Searching crystals that contain zinc for a chosen effective electron mass

The question is which of 15 crystals that contain zinc has an effective electron mass of 0.30 mₑ, within 0.02 mₑ. We calculate the effective electron mass with PBE in Quantum ESPRESSO, one candidate at a time.

So before starting, here is the minimum direct gap of each candidate, as found in earlier calculations.

| candidate | structure | minimum direct gap (eV) |
|---|---|---|
| Li2Zn2AsP | R3m | 0.92 |
| Zn5Te2S3 | I-4m2 | 0.98 |
| Zn2Ge2AsP3 | C2 | 0.87 |
| Mg2Zn3O5 | R-3m | 1.70 |
| MgZn7S8 | P3m1 | 2.18 |
| Mg3Zn2O5 | R-3m | 2.27 |
| MgZn2Se3 | P3m1 | 1.39 |
| Mg3Zn2CdTe6 | P3m1 | 1.06 |
| Mg7ZnO8 | P2/m | 3.66 |
| Zn2GaInO5 | P6_3/mmc | 1.23 |
| MgZn2CdTe4 | Pm | 1.15 |
| Cs6ZnCdBr10 | I-42m | 3.27 |
| ZnHgSn2O6 | R3 | 0.61 |
| Sc2ZnO4 | spinel | 3.00 |
| Zn4B3SbO10 | Cm | 3.03 |

The choice is guided by earlier results for crystals that contain zinc, in which a larger minimum direct gap mostly came with a larger effective electron mass. Let's begin with Zn5Te2S3. Its effective electron mass is 0.12 mₑ. The result is below the target, so we pick a crystal with a larger minimum direct gap, namely Mg2Zn3O5 at 1.70 eV, and get 0.25 mₑ. Using a straight line through the two latest results, we'd want a minimum direct gap of about 1.98 eV. Among those left, MgZn7S8 is nearest at 2.18 eV, and its result is 0.18 mₑ. The rule of thumb doesn't hold for MgZn7S8: the result got further from the target, so other things matter besides the minimum direct gap. We're under the target, so the next candidate should have a larger minimum direct gap. Sc2ZnO4 has 3.00 eV, and it comes out at 0.43 mₑ. Fitting a straight line through the last two results gives a minimum direct gap near 2.57 eV. We pick Mg3Zn2O5, at 2.27 eV, the nearest one left, and get 0.31 mₑ. This result falls within the tolerance, which makes this crystal the one being looked for.